# Search over thickness of a film with (110) faces for a given mean nearest-neighbour distance of Na2ClF (P4/mmm)

At which thickness of a film with (110) faces does the mean nearest-neighbour distance of Na2ClF (P4/mmm) come to 2.435 Å, within 0.003 Å? Calculations with PBE in GPAW 26.7.0 are used to answer this. Results can be obtained for 5.3, 8, 10.6 and 13.3 Å, and for no setting in between or beyond.

The first run, at 13.3 Å, gives 2.503 Å.

The first run used the setting at one end of the range. Its value was too high. Only settings on one side are left, so 8 Å is next. It gives 2.474 Å.

Continuing in the same direction, the next run is at 5.3 Å and yields 2.436 Å.

This run is within the tolerance. No further settings are tried.

The table below lists all runs described above in the order they were performed.

<table>
<tr><th>thickness (Å)</th><th>mean nearest-neighbour distance (Å)</th></tr>
<tr><td>13.3</td><td>2.503</td></tr>
<tr><td>8</td><td>2.474</td></tr>
<tr><td>5.3</td><td>2.436</td></tr>
</table>